At which pressure does the density of AlSbO3 (P4mm) reach 5.962 g/cm³, within 0.005 g/cm³? We answer this with calculations using LDA in GPAW 26.7.0. The calculations can be done only at 0, 0.5, 1 and 2 GPa.

We begin with 0 GPa. This gives 5.913 g/cm³. So far the result is too low. Since pressure raises the density, we move to 1 GPa. The result is 5.963 g/cm³. The value lies within the tolerance. We stop after two runs. To hit exactly 5.962 g/cm³, the setting would be about 0.980 GPa. This follows from interpolation between the runs.